Searching among crystals that contain boron for a particular shear modulus

Which of 10 crystals that contain boron has a shear modulus of 120.73 GPa, within 6.00 GPa? I calculated the shear modulus with PET-OMAD-S in UPET, one candidate at a time. Earlier calculations already give the formation energy of each candidate, and I have collected them in the table below.

```
candidate	structure	formation energy (eV/atom)
GaInB2N4	I-4	-0.555
B2PN	P-4m2	-0.382
AlBSbP	R3m	-0.089
Al3Ga2BP6	P3m1	-0.341
GaCuBTe4	I-4	0.015
GaInB2N4	R3m	-0.266
Ti4B3C	Pm	-0.866
B5As2P3	R3m	-0.254
AlB3As2P2	R3m	-0.137
HfTiB4	Immm	-1.064
```

For crystals that contain boron, earlier results show a clear tendency: a higher formation energy mostly comes with a lower shear modulus. I let this guide the choice.

1. First up is HfTiB4, with a shear modulus of 224.19 GPa.
2. The value is too high, so the next candidate has a higher formation energy: GaInB2N4 (I-4), at -0.555 eV/atom, giving 142.48 GPa.
3. The linear estimate from the last two results is a formation energy of about -0.420 eV/atom. B2PN, with -0.382 eV/atom, is nearest among those left and gives 187.77 GPa.
4. That step with B2PN took me further from the target, which shows that the formation energy is not everything. The search goes on. Since the value is too high, I chose AlBSbP, with a formation energy of -0.089 eV/atom, which is higher. The result is 52.26 GPa.
5. Fitting a straight line to the last two results suggests a formation energy of about -0.237 eV/atom. The nearest remaining candidate, B5As2P3 with -0.254 eV/atom, gives 119.80 GPa.

That value is what I was looking for, so the search ends with this crystal.